Sought: a crystal among 15 crystals of four elements whose volume per atom is 16.6 Å³, within 0.4 Å³. The volume per atom is obtained with PBEsol in VASP, for one candidate at a time.

Below, the mean atomic mass, already known for every candidate, is listed.

| candidate | structure | mean atomic mass (u) |
|---|---|---|
| Cs2CoAgF6 | Fm-3m | 54.66 |
| NaHfCuN2 | P-4m2 | 58.61 |
| LiMgPtSn | F-43m | 86.26 |
| ScCuTeS | Pmm2 | 67.04 |
| Cu2AuPdSn4 | Pmm2 | 113.17 |
| YGa3InN5 | Imm2 | 48.29 |
| ScAl2BiO6 | R3 | 40.39 |
| TaNb5C3N3 | P31m | 60.29 |
| MgZn2AsP | P3m1 | 52.19 |
| ZnCuRh4O8 | F-43m | 47.75 |
| Lu2CoIrC2 | Pmmm | 104.19 |
| Li2NbAgO4 | P-6m2 | 34.83 |
| ZrHf2TiO8 | Immm | 52.01 |
| CaCoCO2 | P4/mmm | 28.60 |
| HfTiMo2O8 | P2/m | 45.52 |

For crystals of four elements, earlier results indicate that the mean atomic mass and the volume per atom mostly rise together. Candidates were therefore chosen on this basis.

The first candidate is Cu2AuPdSn4, and its volume per atom comes out as 19.8 Å³.

With the result too high, LiMgPtSn is taken next, as its mean atomic mass of 86.26 u is lower. It gives 16.5 Å³.

The target of 16.6 Å³ is matched within the tolerance by this crystal, and the search was closed after two runs.